The minimum direct gap of K5AgTe3 (P-62m) is to be brought to 1.24 eV, within 0.01 eV, by choosing the pressure. Calculations use PBE in VASP. All crystal structures had previously been relaxed using PBEsol. Only the settings 0, 0.5, 1 and 2 GPa are available for calculation.

At 1 GPa, the first run yields 1.20 eV.

The value lies too low. To find which way to go, the next run is at 0.5 GPa, and it gives 1.22 eV.

The last two runs, joined by a straight line, point to about 0.00 GPa. The closest available setting, 0 GPa, gives 1.24 eV.

The deviation from 1.24 eV is within the tolerance. In total, the search took three runs.